This search looks for the thickness of a film with (11-20) faces at which NiAs (NiAs type) reaches a mean nearest-neighbour distance of 2.339 Å, within 0.001 Å. I ran the calculations with PBE in Quantum ESPRESSO. Calculations can be carried out at 3.6, 5.5, 7.3 and 9.1 Å and at no other setting.

Starting point: 9.1 Å, result 2.368 Å. Because the first result was too high at the extreme setting, only one side of the range is left to search. I took 5.5 Å next and obtained 2.355 Å. That moved toward the target but fell short. Going further, to 3.6 Å, gave 2.338 Å. The result lies within the tolerance of the target, so no further runs are needed.

Below I list the complete set of runs described so far, ordered as they were made.

| thickness (Å) | mean nearest-neighbour distance (Å) |
|---|---|
| 9.1 | 2.368 |
| 5.5 | 2.355 |
| 3.6 | 2.338 |